### Screening crystals of space group I-4 for a target band gap

Goal: a band gap of 2.484 eV, within 0.100 eV, among 12 crystals of space group I-4. Method HSE06, program unnamed, one crystal per run. Crystal structures were relaxed with r2SCAN before these calculations. Listed below: candidates and mean atomic mass (known beforehand).

```
candidate   mean atomic mass (u)
ScTaVAlO8                  35.99
SrCdSn2P4                  70.17
LiGaSnS4                   46.23
NaGaSnS4                   48.52
Cd2GeSnAs4                 89.48
MgCdSi2P4                  39.60
AgSiBO4                    30.11
MgCdPb2P4                  84.38
Al2CuAuS4                  55.34
HfSnS4                     70.91
Hg2GeSnAs4                111.53
Zn2GeSnAs4                 77.72
```

Previous results for crystals of space group I-4: higher mean atomic mass, mostly smaller band gap. Used to order the candidates.

Cd2GeSnAs4 first. Result 0.337 eV. Below target, so lower mean atomic mass next: Al2CuAuS4, mean atomic mass 55.34 u, gives 2.527 eV. Accepted as the crystal looked for. Total: two runs.